Reaching a chosen lattice parameter c in Ba2NbInO6 (P4/mmm) by adjusting pressure

Calculations with PBEsol in GPAW are used to determine the pressure at which the lattice parameter c of Ba2NbInO6 (P4/mmm) comes to 8.3495 Å, within a tolerance of 0.0050 Å. The calculations, however, can only be carried out at 0, 1.5, 3 and 4.5 GPa, and at no other settings.

The first run, at 0 GPa, gives 8.3897 Å. The result up to this point is too high. It is known that pressure usually shortens the lattice parameters, so the setting has to be shifted accordingly, and with 1.5 GPa the calculation gives 8.3527 Å. This lies within the tolerance of the target, so the search ends here.